**Crystals that contain nitrogen: identification of a crystal with a specified shear modulus**

Target: a shear modulus of 208 GPa within 6 GPa, among 11 crystals that contain nitrogen. Each candidate was calculated individually with PBEsol using the unnamed code. The formation energy of each candidate, taken from earlier calculations, is listed below.

\begin{tabular}{lrr}
\hline
candidate & structure & formation energy (eV/atom) \\
\hline
Ti4CN3 & P4/mmm & -1.694 \\
ZrZnN2 & P3m1 & -1.020 \\
Al2Ga3InN6 & P31m & -0.775 \\
ZrVN & P4/nmm & -1.330 \\
TiTaCN & P3m1 & -1.140 \\
Ge3N4 & P6\_3/m & -0.156 \\
Sc2AlIn3N6 & Cm & -0.764 \\
NbVCN & Pmm2 & -0.733 \\
Y2GaN3 & P3m1 & -1.125 \\
Ti2CrN3 & Immm & -1.464 \\
ZnCdC2N4 & P-3m1 & 0.039 \\
\hline
\end{tabular}

The choice of candidates relied on earlier results for crystals that contain nitrogen, in which the shear modulus is mostly lower where the formation energy is higher. Starting with Ge3N4, the shear modulus comes out as 80 GPa. This is below the target, so a crystal with a lower formation energy was chosen next: TiTaCN, whose formation energy is −1.140 eV/atom. It gives 163 GPa. A straight line through the last two results puts the target at a formation energy of about −1.673 eV/atom. Of the remaining candidates, Ti4CN3 (−1.694 eV/atom) comes nearest and gives 208 GPa. With this result within the tolerance, the search is complete. It required three runs.